Tuning the band gap of GaTe (P6_3/mmc) through the number of layers

Using SIESTA with LDA, runs at several settings were made to find the number of layers at which the band gap of GaTe (P6_3/mmc) is 0.345 eV, within 0.060 eV. The crystal structures used here had already been relaxed with PBE+D3(BJ) before these calculations were carried out. Only the settings 1, 2, 3 and 4 layers were available for the runs.

I started with a run at 2 layers, which gives 0.816 eV. This value is higher than the target, and to find out which way to go a second run was made at 1 layer, which gives 1.548 eV. Because the last step was in the wrong direction, 4 layers, on the opposite side, was tried next, and it gives 0.379 eV. This value is sufficiently close to the target, and so no further runs were needed.